Screening crystals of four elements for a target volume per atom

The question is which of 11 crystals of four elements reaches a volume per atom of 10.69 Å³, with a tolerance of 0.30 Å³. Candidates are calculated individually with PBEsol in Quantum ESPRESSO. For each candidate, the mean atomic mass is available in advance:

<table>
<tr><th>candidate</th><th>mean atomic mass (u)</th></tr>
<tr><td>AlAgPtRu2 (I4mm)</td><td>106.41</td></tr>
<tr><td>ZrTiW3C5 (R3m)</td><td>75.07</td></tr>
<tr><td>MgCoPb2O4 (P4/mmm)</td><td>70.20</td></tr>
<tr><td>Zn6HgPbS8 (P3m1)</td><td>66.03</td></tr>
<tr><td>TiTaCo3Ru3 (P4mm)</td><td>88.60</td></tr>
<tr><td>Al2BBiO6 (C2)</td><td>36.97</td></tr>
<tr><td>Au3Pd2Si3Sb2 (P2/m)</td><td>113.15</td></tr>
<tr><td>Ca2TiMnO6 (Fm-3m)</td><td>27.90</td></tr>
<tr><td>TiGe2SnO8 (Cmmm)</td><td>36.65</td></tr>
<tr><td>MgCdSn2O6 (R3)</td><td>47.01</td></tr>
<tr><td>LaMgScO4 (I4mm)</td><td>38.88</td></tr>
</table>

Among crystals of four elements, a higher mean atomic mass has mostly gone with a larger volume per atom in earlier results. The choice of candidates follows this trend. MgCoPb2O4 is calculated first and gives 14.24 Å³. Above target. Next is LaMgScO4, chosen for its lower mean atomic mass (38.88 u), with the result 12.12 Å³. The value exceeds the target, so the search moves to a lower mean atomic mass. Ca2TiMnO6, at 27.90 u, gives 10.74 Å³. This is within the tolerance. The search ends after three runs with this crystal.